Zn6Te2Se3S (P3m1): density as controlled by pressure

Target: a density of 5.410 g/cm³ ± 0.020 g/cm³ for Zn6Te2Se3S (P3m1). The setting varied is pressure, and each run is an optB88-vdW calculation in SIESTA 5.4.2. The available settings are limited to 0, 1.5, 3 and 4.5 GPa.

At 0 GPa, the starting point, the result is 5.162 g/cm³. It is known that pressure raises the density. As the value at this point was too low, 3 GPa was chosen next and returned 5.406 g/cm³. The value is accepted, being within the tolerance, and the search ends.